The question is which of 9 crystals of three elements has a mean nearest-neighbour distance of 2.6260 Å, within 0.0300 Å. The mean nearest-neighbour distance is calculated one candidate at a time with rev-vdW-DF2 in VASP.

The known mean atomic mass of each candidate is given in the following table.

<table>
<tr><th>candidate</th><th>structure</th><th>mean atomic mass (u)</th></tr>
<tr><td>PbIBr</td><td>P3m1</td><td>138.00</td></tr>
<tr><td>BSbN2</td><td>R3m</td><td>40.15</td></tr>
<tr><td>BeSiP2</td><td>P-6m2</td><td>24.76</td></tr>
<tr><td>Ga2Ge2S5</td><td>P-3m1</td><td>49.45</td></tr>
<tr><td>AlBP2</td><td>P-6m2</td><td>24.93</td></tr>
<tr><td>LaAl3Pd</td><td>I4mm</td><td>65.26</td></tr>
<tr><td>MgSn2O3</td><td>Cmme</td><td>51.62</td></tr>
<tr><td>In2TeSe</td><td>P3m1</td><td>109.05</td></tr>
<tr><td>V4Te5Se3</td><td>P3m1</td><td>89.89</td></tr>
</table>

Among crystals of three elements, a higher mean atomic mass mostly goes with a larger mean nearest-neighbour distance. The search uses this rule to choose the next candidate. Candidate one is BSbN2. Its calculated mean nearest-neighbour distance is 1.7347 Å. The value is below the target. The next candidate needs a higher mean atomic mass. In2TeSe has 109.05 u and gives 2.7696 Å. From a linear estimate through the last two points, the target lies at a mean atomic mass of about 99.49 u. V4Te5Se3, at 89.89 u, comes closest and returns 2.5984 Å. The tolerance is met by this crystal. The search took three runs in total.